Among 9 crystals that contain cadmium, we looked for a minimum direct gap of 3.78 eV, within 0.05 eV. The minimum direct gap was computed with MS2 in VASP for one candidate at a time.

The table gives the mean atomic mass, known beforehand for all candidates.

\begin{tabular}{lrr}
\hline
candidate & structure & mean atomic mass (u) \\
\hline
Cd2SeS & P6\_3mc & 83.96 \\
CdAs2 & I4\_122 & 87.42 \\
CdPbSe2 & P-4m2 & 119.39 \\
CdTe & zinc blende & 120.00 \\
Cd3Hg2S5 & I-4m2 & 89.87 \\
Cd3Hg2Te5 & I-4m2 & 137.64 \\
CdF2 & fluorite & 50.14 \\
CdS & wurtzite & 72.23 \\
CdHgSeS & Pmm2 & 106.01 \\
\hline
\end{tabular}

Earlier results for crystals that contain cadmium show that those with a higher mean atomic mass mostly have a smaller minimum direct gap. We used this to guide the choice.

We began with CdTe, which gives 1.00 eV. To raise the result, we chose CdF2, whose mean atomic mass is lower (50.14 u). This gives 3.79 eV. This crystal meets the target of 3.78 eV, and the search ends.